# Selecting from crystals that contain selenium by density

Using SIESTA 5.4.2 with WC, we screen 15 crystals that contain selenium one by one for a density of 4.855 g/cm³ within 0.100 g/cm³. The mean atomic mass, already known, is listed for each candidate:

```
candidate           mean atomic mass (u)
AlAuTeSe (P4/nmm)                  107.6
Y3Au3Se4S2 (R3)                    103.1
Zn3Hg3SeS5 (P3m1)                   86.4
Hg2SeS (P-4m2)                     128.1
AlCuSe2 (I-42d)                     62.1
Mg2ZnCdSe4 (P-42m)                  67.8
Ga2Se3 (R-3c)                       75.3
Zn2TeSe (R3m)                       84.3
Ba4Se3S5 (P1)                       78.9
Zn4Hg4Se3S5 (Cm)                    91.3
Ba2Se3S (Pc)                        90.6
MgZn2CdSe4 (P-42m)                  72.9
Cd4Se3S (P-43m)                     89.8
Zn2HgTe2Se (P3m1)                  110.9
Zn7Te5SeS (Cm)                      86.2
```

Earlier results show that crystals that contain selenium with a higher mean atomic mass mostly have a higher density. The selection follows this trend. We start with Mg2ZnCdSe4, whose density comes out as 4.280 g/cm³. The result falls short of the target. Next is Ga2Se3, with a higher mean atomic mass of 75.3 u, which yields 5.695 g/cm³. The linear estimate is a mean atomic mass of about 70.8 u. MgZn2CdSe4, whose mean atomic mass is 72.9 u, comes nearest and gives 4.777 g/cm³. This crystal is the one sought, and the search ends.